We searched among 14 crystals of space group R-3m for one with a density of 12.2 g/cm³, within 0.3 g/cm³, calculating the density of one candidate at a time with PET-OMat-S in UPET. Before any runs were made, the mean atomic mass of every candidate was available, and the table listed it.

```
candidate   mean atomic mass (u)
NaAuBr2                    94.94
MgZrN2                     35.89
KYSe2                      71.49
LiCoO2                     24.47
Zr2FeAu3                  138.20
ZrGeN2                     47.97
YOF                        41.30
ZrTaC2                     74.05
TiAlC2                     24.72
TaAl4Co                    57.97
CaMnO2                     31.75
Mn2GaInNi4                 66.15
Ru                        101.07
MnNi6O8                    35.67
```

The choice was guided by earlier results for crystals of space group R-3m: among them, a higher mean atomic mass mostly came with a higher density.

A first run was made for TaAl4Co, giving 5.7 g/cm³.

The last value fell short of the target, so Zr2FeAu3, with its higher mean atomic mass of 138.20 u, was calculated next, giving 12.7 g/cm³.

The last value exceeded the target, so Ru, with its lower mean atomic mass of 101.07 u, was calculated next, giving 12.2 g/cm³.

The result was within the tolerance of the target, which identified this crystal as the one sought.